There are 10 crystals of space group Imm2 that contain nitrogen to choose from. We look for one with a density of 5.8 g/cm³, within 0.1 g/cm³. The density is calculated with PET-MAD-S 1.6+D3(BJ) in UPET, one candidate at a time. The mean atomic mass is already known for each candidate. The table lists it.

| candidate | mean atomic mass (u) |
|---|---|
| AlB7N8 | 13 |
| YScGaN3 | 41 |
| AlB2N3 | 15 |
| YSc2In2N5 | 48 |
| AlIn2N3 | 50 |
| AgNO2 | 38 |
| Y2Sc3In2N7 | 46 |
| InB7N8 | 19 |
| Y2Sc3Al2N7 | 33 |
| Y2Sc3Ga2N7 | 39 |

For crystals of space group Imm2 that contain nitrogen, earlier results link two properties. A higher mean atomic mass mostly comes with a higher density. We pick candidates with this in mind.

The first candidate is AlB7N8. Its density comes out as 2.3 g/cm³. This is too low. So we pick a crystal with a higher mean atomic mass: Y2Sc3In2N7, with 46 u. It gives 6.1 g/cm³. The last two results give a linear estimate. The target should lie at a mean atomic mass of about 43 u. Among those left, YScGaN3 is closest at 41 u. It yields 5.8 g/cm³. This crystal meets the tolerance. The search ends after three runs.